Search for a target band gap among crystals that contain selenium

Among 11 crystals that contain selenium, one with a band gap of 1.41 eV within 0.06 eV is sought. Candidates are calculated one after another using HSE06@PBE in GPAW. The calculations start from structures that had already been relaxed with PBE.

The following table gives the known mean atomic mass of every candidate.

```
candidate   structure  mean atomic mass (u)
Mg3HgSeS3        P3m1                    56
TeSe2              C2                    95
Mg6Te3Se2S         Cm                    60
Zn2CdSeS2       I-4m2                    64
Y2ZnSe4         I-42m                    80
Zn2Hg2SeS3       Pmm2                    88
Pb3Te2Se        P-3m1                   159
Na2ZnSe2       P2_1/c                    54
Zn4TeSe2S        Aem2                    72
Na3YMgSe4       P-43m                    55
CdHSeCl        P6_3mc                    57
```

Earlier results for crystals that contain selenium show that those with a higher mean atomic mass mostly have a smaller band gap. This trend guides the choice of candidates.

1. The first candidate is Na3YMgSe4, with a band gap of 2.97 eV.
2. Since the result is too high, TeSe2 is chosen next for its higher mean atomic mass (95 u). Its calculation yields 1.03 eV.
3. Joining the two latest results by a straight line gives a mean atomic mass of roughly 87 u for the target. Among those left, Zn2Hg2SeS3 (88 u) is nearest, and its result is 1.18 eV.
4. A straight line through the last two results places the target at a mean atomic mass of about 77 u. Of the remaining candidates, Y2ZnSe4 comes closest (80 u) and gives 2.44 eV.

The search ended without a match. The results so far and the rule that guided the search place the wanted crystal at a mean atomic mass between 80 u and 88 u, but none of the untried candidates lies in that range. The closest result was that of Zn2Hg2SeS3, at 1.18 eV.